The question is which of 11 films with (110) faces reaches a surface energy of 2.17 J/m², to within 0.07 J/m². Each candidate is calculated separately with LDA, using CP2K. The table below lists the mean nearest-neighbour distance for each candidate. These values come from earlier calculations.

| candidate | crystal structure | film | mean nearest-neighbour distance (Å) |
|---|---|---|---|
| CoNiMo2(110) | Pmmm | 4.3 Å | 2.4430 |
| Al2NiCu(110) | P4/mmm | 4.1 Å | 2.4278 |
| PbS(110) | rock salt | 10.4 Å | 2.7916 |
| BP(110) | zinc blende | 16.0 Å | 1.9241 |
| MgIn(110) | P4/mmm | 6.9 Å | 3.1310 |
| GaN(110) | zinc blende | 9.7 Å | 1.8959 |
| TiAg(110) | P4/nmm | 8.1 Å | 2.7464 |
| Sn(110) | I4_1/amd | 16.5 Å | 2.9554 |
| ScAsO4(110) | I4_1/amd | 9.5 Å | 1.7603 |
| SnSe(110) | rock salt | 10.5 Å | 2.8340 |
| NiSn(110) | Pnma | 9.6 Å | 2.4594 |

The choice is guided by earlier results for films with (110) faces. In these, the crystals with a larger mean nearest-neighbour distance mostly have a lower surface energy. First, SnSe(110) is calculated. The result is a surface energy of 0.55 J/m². The value is short of the target, so a crystal with a smaller mean nearest-neighbour distance comes next. For GaN(110), with 1.8959 Å, the result is 2.15 J/m². This crystal meets the target of 2.17 J/m² within the tolerance. The search ends here, after two runs.